## The thickness of a film with (100) faces at which Al2O3 (C2/m) reaches a target electron affinity

The question here is which thickness of a film with (100) faces gives Al2O3 (C2/m) an electron affinity of 2.573 eV, within 0.010 eV. We calculate the electron affinity with PBEsol, using VASP. The calculations are possible at 5.7, 11.5, 17.2 and 22.9 Å and at no other setting.

The first run, at 5.7 Å, gives 2.753 eV.

I start at one end of the range, and the result is too high. This leaves settings on one side only. With 17.2 Å, the value becomes 2.526 eV.

Because one result at 5.7 Å and one at 17.2 Å enclose the target, we place the next run at 11.5 Å, between them, which gives 2.580 eV.

This meets the target of 2.573 eV within the tolerance, and the search finishes after three runs.

The following table summarises each run of this search in the order it takes place.

```
thickness (Å)  electron affinity (eV)
5.7                             2.753
17.2                            2.526
11.5                            2.580
```